# Tuning the volume per atom of SiGeO4 (P2_1/c) by strain along [001] under uniaxial stress

The aim is to find the strain along [001] under uniaxial stress that brings the volume per atom of SiGeO4 (P2_1/c) to 8.82 Å³, within 0.01 Å³. Each run is a PBE calculation in VASP. For reference, the available settings are -1, 0, +1 and +2 %, and no others.

The search starts at +1 %, with a result of 8.91 Å³.

It is known that stretching a crystal usually gives it more volume. With the current value too high, the next setting to try is 0 %, which yields 8.86 Å³.

The last two points define a straight line that meets the target at about -0.8 %. At -1 %, the closest available setting, the value is 8.82 Å³.

This lies within the tolerance, so the search ends after three runs.